Among 15 crystals of space group Pm-3n, a crystal with a density of 6.737 g/cm³, within 0.400 g/cm³, is sought. Candidates are calculated one after the other with PBE in the unnamed code. The mean atomic mass of each candidate is already known and is listed below.

| candidate | mean atomic mass (u) |
|---|---|
| AlN | 20.5 |
| Mo3Si | 79.0 |
| Ca | 40.1 |
| BeS3 | 26.3 |
| TaSi3 | 66.3 |
| Pb | 207.2 |
| PtRu3 | 124.6 |
| Ni3O | 48.0 |
| BN | 12.4 |
| GaN | 41.9 |
| NaF | 21.0 |
| Br | 79.9 |
| Ge | 72.6 |
| Zr | 91.2 |
| Ti | 47.9 |

Earlier results for crystals of space group Pm-3n show that those with a higher mean atomic mass mostly have a higher density. This trend is used to guide the choice of candidates. A first calculation was made for Ge, giving 6.051 g/cm³. To bring the result up, a candidate with a higher mean atomic mass is needed. The next calculation is for Br, with a mean atomic mass of 79.9 u, and gives 5.007 g/cm³. With Br, the result moved in the wrong direction, contrary to the rule of thumb. The mean atomic mass alone is evidently not decisive, and the search was carried on. To bring the result up, a candidate with a higher mean atomic mass is needed. The next calculation is for Zr, with a mean atomic mass of 91.2 u, and gives 6.560 g/cm³. The result matches the target, 6.737 g/cm³, and this crystal is accepted. The search is completed after three runs.